The aim is to establish, by PBE calculations in the unnamed code, the strain along [11-20] under uniaxial stress at which the transverse strain of ZnGaTlO4 (R3m) equals 0.7 % to within 0.1 %. For this study, calculations are possible at -2, -1, +1 and +2 % and at no other setting.

The initial run was made at +2 % and gave −0.7 %. Because a crystal that is stretched in one direction usually shrinks across it, a value that is too low points towards +1 %. That setting is run next and yields −0.4 %. A straight line through the last two runs reaches the target at about −2.7 %. The nearest available setting is −2 %, which gives 0.7 %. That lies within tolerance, and no further runs are needed.